**Finding the strain along [010] under uniaxial stress that gives TiNbW2Si4 (Pmm2) a chosen volume per atom**

This section finds the strain along [010] under uniaxial stress at which TiNbW2Si4 (Pmm2) has a volume per atom of 14.96 Å³, within 0.01 Å³. The runs use r2SCAN in VASP. The available runs are limited to -1, 0, +1 and +2 %.

The first setting is -1 %. It gives 14.91 Å³. The result so far is too low. Since stretching a crystal usually gives it more volume, the next setting is +1 %. It gives 14.96 Å³. This lies close enough to the target of 14.96 Å³. The search stops after two runs.